One at a time, candidates from 12 crystals that contain bismuth are calculated with PBE+D3(BJ) in CP2K, until one shows an effective hole mass of 0.842 mₑ within 0.060 mₑ.

Earlier calculations give the minimum direct gap of each candidate, as listed below.

```
candidate   structure  minimum direct gap (eV)
KBiO2            R-3m                     1.67
AuBiH4O4         P2/m                     2.66
CsBiO2           R-3m                     1.38
LiBiH4O4         P2/m                     2.55
AgBiTeSe          R3m                     0.84
Na2Bi2SeO3       Imm2                     1.60
AlBiSe3           R3c                     1.13
CaMg2Bi2        P-3m1                     0.60
Bi2O3           P-3m1                     1.47
RbBiO2           R-3m                     1.57
LiBiO2           R-3m                     1.34
SrCuBiO3         Cmcm                     1.54
```

Earlier results for crystals that contain bismuth show that those with a larger minimum direct gap mostly have a larger effective hole mass. This guides the choice of the next candidate.

The search starts with KBiO2, whose effective hole mass comes out as 2.103 mₑ. Since the value is too high, the search turns to a smaller minimum direct gap, choosing CaMg2Bi2 (0.60 eV). It gives 0.102 mₑ. Joining the last two results with a straight line points to a minimum direct gap of roughly 1.00 eV. Of those left, AlBiSe3, at 1.13 eV, is nearest. It gives 0.437 mₑ. A linear estimate places the target at a minimum direct gap of about 1.77 eV. The nearest candidate still available is Na2Bi2SeO3, with 1.60 eV, and its result is 0.854 mₑ. That matches the target of 0.842 mₑ, and the search stops with this crystal.